What strain along [1-100] under uniaxial stress brings the density of Y5Sb3 (P6_3/mcm) to 6.263 g/cm³, within 0.004 g/cm³? This was settled by calculations with PBEsol, using VASP. Only -1, 0, +1 and +2 % are available as settings for these runs.

The first run, at -1 %, gave 6.349 g/cm³. Because the result so far was too high and stretching a crystal usually lowers its density, +1 % was chosen next. It gave 6.292 g/cm³. A straight line through the last two runs reaches the target at about +2.0 %. The nearest available setting, +2 %, was run next and gave 6.263 g/cm³. The target of 6.263 g/cm³ is met within the tolerance, so no further runs were needed.